### Finding the biaxial strain in its plane that gives NbMoSe4 (single layer) the wanted mean nearest-neighbour distance

We want to find the biaxial strain in its plane at which NbMoSe4 (single layer) has a mean nearest-neighbour distance of 2.5730 Å, give or take 0.0007 Å. To find it, we run PBE in GPAW 26.7.0. The set of possible runs is limited to 0, +0.75, +1.5 and +2.25 %.

We start at 0 % and get 2.5631 Å.

The current value is too low. It is known that stretching a crystal usually moves its atoms apart. Following that, the next setting is +0.75 %, with a result of 2.5677 Å.

If we draw a straight line through the last two runs, it reaches the target at about +1.61 %. The nearest setting we can use is +1.5 %, and that gives 2.5726 Å.

That is within the tolerance, so the search ends here, after three runs.